Finding a crystal among crystals with the rock-salt structure that has the wanted lattice parameter a

Which of these 17 crystals with the rock-salt structure has a lattice parameter a of 5.825 Å, within 0.090 Å? The lattice parameter a is calculated with CHGNet 0.3.0 in the chgnet package, one candidate at a time.

The candidates and their known values of mean atomic mass are listed below.

| candidate | mean atomic mass (u) |
|---|---|
| HfC | 95.3 |
| GaP | 50.3 |
| GeS | 52.3 |
| AlN | 20.5 |
| LaSb | 130.3 |
| NaBr | 51.4 |
| YS | 60.5 |
| TiC | 29.9 |
| TbSe | 119.0 |
| GaAs | 72.3 |
| CrN | 33.0 |
| VC | 31.5 |
| HgO | 108.3 |
| ErAs | 121.1 |
| BaSe | 108.2 |
| InN | 64.4 |
| TaB | 95.9 |

Among crystals with the rock-salt structure, a higher mean atomic mass has mostly gone with a larger lattice parameter a in earlier results, and the search uses that as a guide. First up is TiC. Its lattice parameter a comes out at 4.333 Å. Too low. We move to a higher mean atomic mass and try TaB (95.9 u), which gives 4.598 Å. Since that is too low, we pick LaSb, whose mean atomic mass is higher at 130.3 u. Its result is 6.529 Å. From the last two results, a straight line suggests a mean atomic mass of roughly 117.8 u. We try TbSe (119.0 u), the nearest remaining, and get 5.806 Å. So this is the crystal we were looking for.